I searched for the biaxial strain in its plane at which the minimum direct gap of MoSeS (single layer) comes to 1.33 eV, with a tolerance of 0.02 eV, running GFN1-xTB in tblite 0.8.0. My runs are limited to -1, 0, +1 and +2 %, with nothing in between.

First I tried 0 %. That gives 1.37 eV. That is too high, and one run doesn't tell me which way to go, so I made a second run at +2 %. It gives 1.16 eV. The target falls between 0 % and +2 %. At +1 %, between them, I get 1.26 eV. Between the neighbouring settings 0 % and +1 %, the result crosses 1.33 eV, yet both miss the tolerance. The best I have is 0 %, at 1.37 eV. If you draw a straight line between the two, it reaches 1.33 eV at about +0.4 %.